The aim is to find the share of Zn replaced by Be at which ZnSe (zinc blende) has a volume per atom of 22.5 Å³, within 0.3 Å³. The volume per atom is calculated with r2SCAN in VASP. Only the settings 0, 25, 50, 75 and 100 % are accessible to the calculations.

Starting point: 50 %, with a result of 19.9 Å³. Too low. A second run at 75 % is needed to see which way the value moves. It gives 18.6 Å³. That step went the wrong way. The next run, at 0 %, lies on the other side and gives 22.7 Å³. That lies within the tolerance, so no further run is needed. Total: three runs.